The question is which of 10 crystals that contain tin has a minimum direct gap of 1.16 eV, within 0.10 eV. The minimum direct gap is calculated for one candidate at a time with PBE in Quantum ESPRESSO 7.5.

Here are the values of formation energy for the candidates, all from earlier calculations:

| candidate | structure | formation energy (eV/atom) |
|---|---|---|
| Si2SnO6 | C222 | -2.266 |
| Hf3SnO8 | Amm2 | -2.979 |
| SnPbO3 | C2/m | -1.376 |
| LiLaSn2O6 | Fm-3m | -1.931 |
| CsSnI3 | P4/mbm | -1.089 |
| Si4SnC5 | Cm | -0.006 |
| Ge2SnN4 | Imma | 0.211 |
| TiSnO4 | I-4m2 | -2.271 |
| SrZrTiSnO6 | F-43m | -2.730 |
| TiSnS4 | I-4m2 | -0.649 |

The choice of candidates is guided by earlier results for crystals that contain tin, in which a higher formation energy has mostly gone together with a smaller minimum direct gap.

SrZrTiSnO6 was calculated first and gives a minimum direct gap of 2.50 eV. As the result lies above the target, the search continues with SnPbO3, where the formation energy is higher at -1.376 eV/atom, and obtains 1.61 eV. A straight line through the last two results puts the target at a formation energy of about -0.691 eV/atom. Of the remaining candidates, TiSnS4 comes closest at -0.649 eV/atom, and it gives 0.49 eV. A linear estimate from the last two results points to a formation energy of roughly -1.084 eV/atom. The nearest remaining crystal is CsSnI3 (-1.089 eV/atom), and its result is 0.63 eV. Going by the results so far and the rule that guided the search, the crystal we want should have a formation energy somewhere between -1.376 eV/atom and -1.089 eV/atom, but none of the candidates still untried falls in that range. The closest result came from SnPbO3, at 1.61 eV, so this is where the search ends after four runs.